The aim is a mean nearest-neighbour distance of 2.9947 Å for Pb2SeS (R-3m), within 0.0020 Å, and the setting to vary is the share of Se replaced by Te. Each run is a PBEsol calculation in VASP. For this question I work with the settings 0, 25, 50, 75 and 100 % only, because those are the ones at which a run can be done.

To start, I take 50 % and get 3.0119 Å.

Too high, then. I do not yet know which way to move, so I try 75 %, which gives 3.0229 Å.

A straight line through the last two runs reaches the target at about 11 %. The nearest setting available is 0 %, which gives 2.9911 Å.

Since the results at 0 % and 50 % bracket the target, the next run is at 25 %, between them. This gives 2.9953 Å.

This is close enough to the target of 2.9947 Å, and the search ends after four runs.